### Search for a target c-axis lattice thermal conductivity at 300 K among crystals that contain magnesium

To find which of 9 crystals that contain magnesium had a c-axis lattice thermal conductivity at 300 K of 13.09 W/(m K) (tolerance 0.50 W/(m K)), I calculated the c-axis lattice thermal conductivity at 300 K candidate by candidate using VASP 6.6.1 with PBEsol.

For each candidate, the transverse speed of sound from earlier calculations is shown in the table.

<table>
<tr><th>candidate</th><th>transverse speed of sound (km/s)</th></tr>
<tr><td>MgCd2S3 (P3m1)</td><td>2.1</td></tr>
<tr><td>CaMgS2 (P4/mmm)</td><td>4.1</td></tr>
<tr><td>MgHgSe2 (P-4m2)</td><td>1.6</td></tr>
<tr><td>MgCdS2 (P-4m2)</td><td>2.2</td></tr>
<tr><td>MgZnO2 (R3m)</td><td>3.2</td></tr>
<tr><td>MgZn2S3 (P3m1)</td><td>2.8</td></tr>
<tr><td>NaMgP (P4/nmm)</td><td>3.4</td></tr>
<tr><td>NaMgSb (P4/nmm)</td><td>2.2</td></tr>
<tr><td>MgHg2S3 (I-4m2)</td><td>1.7</td></tr>
</table>

For crystals that contain magnesium, a higher transverse speed of sound had mostly gone with a higher c-axis lattice thermal conductivity at 300 K in earlier results. I chose candidates with that in mind.

The search began with MgHgSe2, for which I got 1.35 W/(m K).

Too low, so I moved to a higher transverse speed of sound and tried MgZn2S3, whose transverse speed of sound is 2.8 km/s. The result was 13.24 W/(m K).

The result was within the tolerance, so the search among the crystals ended here after two runs.